Question: which pressure gives Si3P4 (P6_3/m) a volume per atom of 21.8 Å³, to within 0.1 Å³? Runs with ABINIT 10.8.3 at the RPBE level settle it. Runs are available only at 0, 1, 2, 3 and 4 GPa.

The first run, at 0 GPa, gives 22.1 Å³.

1 GPa is run next, because the value is too high and pressure lowers the volume per atom. It gives 21.8 Å³.

That matches 21.8 Å³ within tolerance, so the search stops here, after two runs.